This memo tracks a search through 13 crystals of space group Fm-3m for a minimum direct gap of 3.79 eV, within 0.10 eV. Each candidate is run separately with HSE06 in VASP 6.6.1. All structures used here come from an earlier relaxation with r2SCAN. Here is the known mean atomic mass for every candidate.

```
candidate   mean atomic mass (u)
Cs2SnBr6                    96.0
Sr2MgWO6                    47.9
Cs2InAgF6                   60.2
Tl2SnF6                     71.3
Ca2ZrTiO6                   31.5
Ba2ZnWS6                    71.6
Ba2ZrTiO6                   51.0
Cs2AgAsBr6                  92.8
Sr2NbInO6                   47.9
Na3YF6                      27.2
PbF3                        66.0
Sr2ZrTiO6                   41.0
K2PtCl6                     54.0
```

Earlier work on crystals of space group Fm-3m gives a useful rule of thumb: higher mean atomic mass, mostly smaller minimum direct gap. That is what steers the next pick.

For the first candidate, K2PtCl6, the minimum direct gap is 3.16 eV.

Too low. Next is Sr2MgWO6, whose mean atomic mass is lower at 47.9 u, and it gives 4.20 eV.

From the last two runs, a linear estimate suggests a mean atomic mass near 50.3 u. Ba2ZrTiO6 is closest among the rest at 51.0 u, and it comes out at 3.82 eV.

This crystal fits the requirement, which wraps up the search after three runs.